### Screening crystals that contain hafnium for a target effective electron mass

Which of 10 crystals that contain hafnium has an effective electron mass of 1.435 mₑ within 0.040 mₑ? Effective electron mass is calculated one candidate at a time with PBE in VASP.

Each candidate's band gap is already known from earlier calculations:

| candidate | structure | band gap (eV) |
|---|---|---|
| Hf2TeSO10 | Pmc2_1 | 1.57 |
| HfTiGe2O8 | Immm | 1.42 |
| HfSiO4 | P2_1/c | 3.10 |
| ScHf2TaO8 | I-4 | 3.69 |
| Sc2HfPbO6 | P4/mmm | 0.81 |
| BaSrHfSnO6 | R-3m | 2.74 |
| HfSiO4 | Pmma | 4.27 |
| BaSrHf2O6 | P4/mmm | 3.61 |
| Hf2MnZnO6 | R3 | 2.11 |
| Hf2GeN4 | P2_1/m | 1.48 |

Previous results for crystals that contain hafnium mostly pair a larger band gap with a larger effective electron mass, and candidates are chosen accordingly.

First candidate: Hf2GeN4, 0.423 mₑ.

Since the result falls short, the next pick has a larger band gap: ScHf2TaO8 at 3.69 eV, yielding 1.786 mₑ.

Linear estimate: band gap of about 3.12 eV. Closest remaining candidate HfSiO4 (P2_1/c) (3.10 eV) gives 1.437 mₑ.

Match found after three runs: this crystal meets 1.435 mₑ within tolerance.